Using UPET with PET-OMat-S, we search for the biaxial strain in the (0001) plane that gives Co7Rh3 (P3m1) a volume per atom of 12.328 Å³, accepting any result within 0.040 Å³ of this value. Runs are available at -2, -1, 0, +1 and +2 % and at no other setting.

We begin at 0 %, where the calculation yields 11.969 Å³.

As the current result is too low and stretching a crystal usually gives it more volume, the search continues on the side this indicates, with +2 %. That run gives 12.317 Å³.

That is close enough to the target, so the search stops at this point, having taken two runs.